**Crystals of space group F-43m that contain palladium screened for a target elastic constant C12**

Calculations with PET-OMat-S in UPET are used to identify which of 12 crystals of space group F-43m that contain palladium has an elastic constant C12 of 200 GPa, to within 3 GPa. They are done one candidate at a time. The table below lists the formation energy of every candidate, taken from earlier calculations.

| candidate | formation energy (eV/atom) |
|---|---|
| ZnBe4Pd | -0.33 |
| HfPd5 | -0.39 |
| ZnNiAuPd | -0.21 |
| ScZrPd4 | -0.61 |
| LiMgHgPd | -0.45 |
| LiMgCdPd | -0.46 |
| TiPd5 | -0.17 |
| MnNiPdGe | -0.23 |
| ZrPd5 | -0.41 |
| LaGdPd4 | -0.80 |
| Cu2PdSn | -0.17 |
| CoNi2Pd | 0.16 |

Since earlier results for crystals of space group F-43m that contain palladium show that a higher formation energy mostly comes with a higher elastic constant C12, the candidates are chosen with this in mind. We begin with ZrPd5, which gives 124 GPa. The value is below the target, which points to a higher formation energy. Accordingly, CoNi2Pd (formation energy 0.16 eV/atom) is calculated and gives 201 GPa. Since this is within the tolerance, this crystal is the one that was looked for.